# Screening crystals that contain cobalt by Sommerfeld coefficient

Target: a Sommerfeld coefficient of 11.491 mJ/(K²·mol of atoms), within 0.400 mJ/(K²·mol of atoms). The candidates are 11 crystals that contain cobalt. We run PBEsol+DMFT calculations in w2dynamics 1.1.5 on the bands of Quantum ESPRESSO 7.5, one crystal after another. Before these calculations, all structures had been relaxed with r2SCAN. The calculations assume a paramagnet at 600 K.

The quasiparticle mass enhancement of every candidate is already known from earlier calculations. Here they are.

```
candidate     structure  mass enhancement
Co3C               R-3c               1.9
Al5Co            I4/mcm               1.1
AlGaCo2          P4/mmm               1.4
CoMo          CsCl type               2.4
Ga4Co3Ir          Im-3m               1.6
CoPtSi     half-Heusler               1.4
CoAuSn4          P4/mmm               1.2
HfVCo2           P4/mmm               2.3
AlCo2SiGe          P3m1               1.2
CoW           CsCl type               1.9
Co2SiGe3          Pn-3m               1.2
```

Among crystals that contain cobalt, a larger quasiparticle mass enhancement mostly goes with a larger Sommerfeld coefficient. This comes from earlier results. It helps us pick the next candidate.

For Ga4Co3Ir, the first candidate, we get 2.493 mJ/(K²·mol of atoms).

Too low. We move to a larger quasiparticle mass enhancement and try CoMo (2.4). The result is 13.951 mJ/(K²·mol of atoms).

A straight line through the last two results puts the target at a quasiparticle mass enhancement of about 2.2. Of the remaining candidates, HfVCo2 comes nearest (2.3). It gives 11.598 mJ/(K²·mol of atoms).

The result is close enough to the target. So this crystal is the one we wanted.